**Dependence of the strain normal to the plane of Ta3V8W (R3m) on biaxial strain in the (0001) plane**

The aim was to find the biaxial strain in the (0001) plane for which the strain normal to the plane of Ta3V8W (R3m) equals -2.623 % within 0.300 %. All runs used PBE in CP2K. Calculations are available only at the following settings: -2.4, -1.2, +1.2 and +2.4 %.

At -1.2 %, the calculation gives 1.371 %. Because a crystal that is stretched in a plane usually gets thinner across it, a value that is too high indicates on which side the target lies. The next run was therefore made at +2.4 % and yielded -2.676 %. This lies within the tolerance of the target value, and the search therefore stops here.